The biaxial strain in the (001) plane at which LaMgNi4 (F-43m) reaches a target strain normal to the plane

We search for the biaxial strain in the (001) plane that sets the strain normal to the plane of LaMgNi4 (F-43m) to −1.666 % within 0.300 %. Each run uses PET-OMAD-S in UPET. Calculations are available only at -3, -1.5, +1.5 and +3 %.

We start at −1.5 %. This gives 1.725 %.

The result to date is too high. The next step follows from the fact that a crystal that is stretched in a plane usually gets thinner across it. Setting +3 % gives −3.199 %.

A linear estimate places the target near +1.6 %. The closest available setting is +1.5 %. The run gives −1.616 %.

The search is complete after three runs, as this result lies within the tolerance.